Among 8 films that contain lithium, one is wanted with an electron affinity of 3.27 eV, give or take 0.03 eV. The electron affinity comes from MS2 calculations in GPAW, run for one candidate at a time. Before these calculations, all structures had been relaxed with PBEsol. The band gap of each candidate comes from earlier calculations and is collected in the following table.

<table>
<tr><th>candidate</th><th>crystal structure</th><th>film</th><th>band gap (eV)</th></tr>
<tr><td>LiAgCl2(110)</td><td>P4/mmm</td><td>13.3 Å</td><td>1.595</td></tr>
<tr><td>KNaLi2Te2(110)</td><td>Pmma</td><td>9.3 Å</td><td>2.527</td></tr>
<tr><td>LiBr(11-20)</td><td>–</td><td>8 Å, Br at the surface</td><td>5.823</td></tr>
<tr><td>CsLi2Cl3(110)</td><td>Cmcm</td><td>7.3 Å</td><td>6.066</td></tr>
<tr><td>Li2BrCl(11-20)</td><td>–</td><td>8 Å, Cl at the surface</td><td>6.068</td></tr>
<tr><td>Li2BrF(11-20)</td><td>–</td><td>8 Å, F at the surface</td><td>5.459</td></tr>
<tr><td>Li2IBr(11-20)</td><td>–</td><td>8 Å, I at the surface</td><td>5.308</td></tr>
<tr><td>NaLi2H3(10-10)</td><td>P-3m1</td><td>13.1 Å</td><td>3.305</td></tr>
</table>

In earlier results for films that contain lithium, the ones with a larger band gap mostly had a smaller electron affinity. This serves as a guide for the search.

Starting with KNaLi2Te2(110), the calculation gives 1.88 eV. That is below the target. Next comes LiAgCl2(110), with a smaller band gap of 1.595 eV, and it gives 3.26 eV. That is close enough to 3.27 eV, which makes this the crystal the search was after.